The question was at which share of In replaced by Al the formation energy of GaIn2Te2S2 (Pm) comes to −0.4887 eV/atom, within 0.0080 eV/atom. We answered it with PBE calculations in VASP. The calculations are limited to 0, 25, 50, 75 and 100 %.

The starting point was 75 %, which gave −0.4390 eV/atom.

Since one run alone gives no direction and the value was too high, a second run followed at 25 %. It yielded −0.3587 eV/atom.

The direction of the last step was wrong. A run on the other side, at 100 %, gave −0.4840 eV/atom.

This meets the tolerance. In total, the search required three runs.

The runs described in this section are listed below in the order of execution.

```
share replaced (%)  formation energy (eV/atom)
75                                     −0.4390
25                                     −0.3587
100                                    −0.4840
```